The task is to find, among 14 crystals that contain platinum, a crystal with a maximum zone-centre phonon frequency without LO shift of 131.7 cm⁻¹, to within 10.0 cm⁻¹. Each candidate is calculated separately with optB88-vdW in SIESTA 5.4.2.

Before we begin, it helps to see what is known. Earlier calculations give the following mean nearest-neighbour distances for the candidates.

| candidate | structure | mean nearest-neighbour distance (Å) |
|---|---|---|
| LiMgPtSn | F-43m | 2.82 |
| PtPb | P6/mmm | 2.94 |
| PtSnS4 | P2/m | 2.47 |
| FePt | P4/mmm | 2.70 |
| FePt3 | Cu3Au type | 2.77 |
| AlPt | CsCl type | 2.69 |
| Li2GaPt | F-43m | 2.64 |
| PdPtS2 | R3m | 2.35 |
| ZnAgPt2 | Pmmm | 2.74 |
| PtS | P4_2/mmc | 2.35 |
| YPtBi | half-Heusler | 2.93 |
| FeCoNiPt | Pmmm | 2.58 |
| CrPt3 | Cu3Au type | 2.77 |
| NiPtRu2 | Pmmm | 2.56 |

Among crystals that contain platinum, a larger mean nearest-neighbour distance has mostly gone with a lower maximum zone-centre phonon frequency without LO shift in earlier results. This helps us decide which candidate to try.

1. The search opens with FePt, whose maximum zone-centre phonon frequency without LO shift turns out to be 226.2 cm⁻¹.
2. We are above the target, so the next crystal should have a larger mean nearest-neighbour distance. LiMgPtSn fits, with 2.82 Å, and gives 336.0 cm⁻¹.
3. This is a setback. LiMgPtSn lands further from the target, contrary to the rule of thumb, which shows that the mean nearest-neighbour distance is not the only factor. We keep searching. We are above the target, so the next crystal should have a larger mean nearest-neighbour distance. PtPb fits, with 2.94 Å, and gives 137.4 cm⁻¹.

This crystal meets the target of 131.7 cm⁻¹. The search took three runs.